This section locates the pressure at which the calculated lattice parameter a of TaNb2N3 (C2/m) equals 5.322 Å, within 0.002 Å. All runs use PET-OMAD-S in UPET 0.3.1. Calculations are available only at 0, 2.5, 5 and 7.5 GPa.

The first run, at 0 GPa, gives 5.361 Å.

5 GPa is chosen next because the value is too high and pressure usually shortens the lattice parameters. This run gives 5.334 Å.

Drawing a straight line through the last two results points to about 7.2 GPa. The run at 7.5 GPa, closest to this, gives 5.322 Å.

This lies within the tolerance, and the search ends after three runs.